### Finding the biaxial strain in the plane normal to [001] that gives PbSe (rock salt) its wanted pressure

Calculations with LDA in the unnamed code tell us at which biaxial strain in the plane normal to [001] the pressure of PbSe (rock salt) equals -2.2 GPa within 0.1 GPa. The available runs use -2.5, -2, -1.5, -1, -0.5, +0.5, +1, +1.5, +2, +2.5 and +3 %, and nothing lies in between.

The search begins at +2 %, which gives -1.9 GPa.

The current result is too high. Since stretching a crystal lowers the pressure in it, the next run moves to +2.5 %, which gives -2.3 GPa. With this value inside the tolerance, no further run is needed.